## Search for the strain along [0001] under uniaxial stress that yields a target uniaxial stress in Si3Ge2Sn (P3m1)

This search addresses the strain along [0001] under uniaxial stress at which Si3Ge2Sn (P3m1) attains a uniaxial stress of 0.173 GPa (tolerance 0.040 GPa), using the chgnet package at the CHGNet 0.3.0 level. No settings other than -1, -0.5, +0.5 and +1 % were available for the calculations.

At -1 %, a value of -0.337 GPa is obtained. The current value was too low. Given that more stretching needs more tensile stress, a run at -0.5 % was carried out, and -0.178 GPa was found.

Linear estimation based on the last two runs gives a setting of about +0.60 %. The run at +0.5 %, the closest available, results in 0.164 GPa. The target of 0.173 GPa is thus met within the tolerance, and no further runs were required.